Among 11 crystals that contain aluminium, a crystal with an electronic permittivity of 4.51 (tolerance 0.20) was sought. Each candidate was calculated in turn with PBE in VASP.

Previously calculated band gaps of the candidates are listed below.

| candidate | structure | band gap (eV) |
|---|---|---|
| YAl2InO6 | R3 | 3.2 |
| NaAlH4 | I4_1/a | 4.6 |
| Al5As2P3 | I-4m2 | 1.5 |
| YScAl2O6 | P-3m1 | 3.8 |
| Al2GaP3 | P3m1 | 1.6 |
| TaAlO4 | I-4m2 | 2.3 |
| Al5InN6 | R32 | 2.1 |
| Al2O3 | Pnnm | 3.4 |
| LiAlC | P6_3/mmc | 1.8 |
| Al2Ga3InN6 | P-4m2 | 1.4 |
| Al2O3 | R-3c | 5.9 |

For crystals that contain aluminium, earlier results indicated that the electronic permittivity was mostly lower where the band gap was larger. The search made use of this.

1. The search started with LiAlC, which gave 9.75.
2. To bring the value down, a larger band gap was needed. NaAlH4, at 4.6 eV, was calculated and returned 3.22.
3. By linear estimate, the target corresponded to a band gap of about 4.0 eV. YScAl2O6 was the closest remaining match at 3.8 eV and gave 3.97.
4. Drawing a straight line through the last two points gave a band gap of about 3.2 eV. YAl2InO6, with 3.2 eV, was nearest among those left and yielded 4.03.
5. To bring the value up, a smaller band gap was needed. TaAlO4, at 2.3 eV, was calculated and returned 4.41.

The result met the target of 4.51 within the tolerance, so this was the crystal being sought.